Finding the biaxial strain in the (0001) plane that gives TaSe2 (CdI2 type) a chosen volume per atom

The aim is to find the biaxial strain in the (0001) plane at which TaSe2 (CdI2 type) has a volume per atom of 20.73 Å³, to within 0.03 Å³. Each trial setting is calculated with PBE+D3(BJ) using GPAW. Runs are available at -2.25, -1.5, -0.75 and 0 % and at no other settings.

A first calculation at 0 % returns 20.95 Å³. The value obtained so far is too high. Since stretching a crystal usually gives it more volume, the next run uses -1.5 %, which gives 20.50 Å³. The linear estimate from the last two runs is about -0.73 %. The nearest setting we can use is -0.75 %, and it gives 20.72 Å³. That is within the tolerance, and the search stops here, after three runs in total.